I look among 15 crystals that contain selenium for one with a band gap of 1.290 eV, to within 0.100 eV. Each candidate is calculated in turn with mBJ in VASP 6.6.1. The geometries come from an earlier relaxation with PBE. The candidates with their known mean atomic mass:

| candidate | structure | mean atomic mass (u) |
|---|---|---|
| MgPb4Te2Se3 | Cm | 135 |
| NaCuSe | P4/nmm | 55 |
| Cd4TeSe2S | Amm2 | 96 |
| KCrSeS | R3m | 51 |
| Cd4TeSeS2 | Pm | 90 |
| Ba3SiSe | Pm-3m | 104 |
| Li3PSe2S2 | Fmm2 | 34 |
| Mg2Zn2TeSe3 | Fmm2 | 68 |
| Zn6Te2SeS3 | P3m1 | 69 |
| Zn5TeSe2S2 | I-4m2 | 68 |
| Al2SeS | Pmn2_1 | 41 |
| TaNbSe5 | Cm | 96 |
| Ge2SnTe2Se | Imm2 | 100 |
| HfSe2 | P4_2/nmc | 112 |
| Pb4SeS3 | Pmmm | 125 |

In earlier results for crystals that contain selenium, mean atomic masses and band gaps mostly move in opposite directions, a higher mean atomic mass with a smaller band gap. That guides which candidate I try.

Run 1 is Ba3SiSe, giving 0.000 eV.

That is below the target. I move to a lower mean atomic mass and take NaCuSe (55 u), which gives 1.306 eV.

That is the one. I stop here.